Calculations with PBE0@PBE in GPAW 26.7.0 were run on one candidate at a time to find which of 11 crystals that contain caesium had a minimum direct gap of 2.2 eV, within 0.2 eV. The geometries had been relaxed with a different method, PBEsol, prior to these calculations.

The table below gives the known mean atomic mass of each candidate.

| candidate | structure | mean atomic mass (u) |
|---|---|---|
| CsICl2 | R-3m | 83 |
| CsI | CsCl type | 130 |
| CsAu | CsCl type | 165 |
| Cs2NaYBr6 | Fm-3m | 86 |
| Cs2SiF6 | Fm-3m | 45 |
| Cs4SnS4 | P-43m | 87 |
| Cs2Pt3Se2S2 | Fmm2 | 119 |
| Cs2HgO2 | I4/mmm | 100 |
| CsMgCl3 | P6_3/mmc | 53 |
| CsCdAs3O6 | R3 | 51 |
| CsGaSe3 | P2_1/c | 88 |

In earlier results for crystals that contain caesium, a smaller minimum direct gap was mostly found where the mean atomic mass was higher. This trend guided the search.

The first calculation, for CsICl2, gave 4.4 eV. To bring the value down toward the target, Cs2Pt3Se2S2 was taken next for its higher mean atomic mass of 119 u. The result was 3.2 eV. The value was too high. The search moved to a higher mean atomic mass with CsI (130 u), which gave 5.8 eV. The result for CsI moved away from the target, against the rule of thumb, so mean atomic mass was not all that counted. The search continued. Being too high, the value called for a crystal with a higher mean atomic mass. CsAu, at 165 u, was chosen and gave 2.2 eV. The tolerance was met with this crystal, and the search ended.